In this example, runs with PBEsol in Quantum ESPRESSO 7.5 are made at different settings of share of K replaced by Cs until the lattice parameter a of KH (rock salt) lies within 0.030 Å of 6.004 Å. Calculations are available only at the following settings: 0, 25, 50, 75 and 100 %.

Starting at 75 %, the calculation gives 6.131 Å.

With the value above the target and no trend yet known, the next run is at 50 %. It yields 5.989 Å.

The target is reached within the tolerance after two runs, and the search ends here.

If the runs are interpolated, the setting that gives exactly 6.004 Å is about 52.6 %.